A crystal with a maximum atomic spin moment of 3.62 μB, within 0.10 μB, was searched for among 9 films with (10-10) faces. To this end, the maximum atomic spin moment was computed with VASP, using LDA, for one candidate at a time. The atomic positions and cell parameters had been optimized with PBEsol before these calculations were performed. The density of states near the Fermi level of each candidate, as known from earlier calculations, is listed in the following table.

```
candidate,crystal structure,film,DOS within 0.2 eV of the Fermi level (states/eV per atom)
MnSe(10-10),NiAs type,13.1 Å,0.92
Ti2Cr2BiSb3(10-10),–,"14 Å, Bi at the surface",0.63
V3AsP2(10-10),–,"8 Å, As at the surface",1.02
V3P2Se(10-10),–,"8 Å, Se at the surface",1.06
FePd(10-10),NiAs type,9.3 Å,0.87
V3P2S(10-10),–,"8 Å, S at the surface",1.05
MnPdTe2(10-10),P-3m1,14.3 Å,0.61
CoPd(10-10),–,"9 Å, Co at the surface",1.68
Ti2Cr2Sb3P(10-10),–,"14 Å, P at the surface",0.70
```

Earlier results for films with (10-10) faces show that those with a higher density of states near the Fermi level mostly have a smaller maximum atomic spin moment. This trend was used to guide the choice of candidates.

The calculation for FePd(10-10), chosen as the first candidate, yielded 2.95 μB. As the value was too low, Ti2Cr2Sb3P(10-10) was taken next because of its lower density of states near the Fermi level of 0.70 states/eV per atom. A value of 2.51 μB was obtained. With Ti2Cr2Sb3P(10-10), the result departed from the target despite the rule of thumb, so the density of states near the Fermi level is evidently not decisive on its own. The search was then continued. A crystal with a lower density of states near the Fermi level was required, since the result was too low. For MnPdTe2(10-10), with 0.61 states/eV per atom, the calculation yielded 3.58 μB. Agreement within the tolerance was thereby obtained, and the search among the crystals was ended after three runs.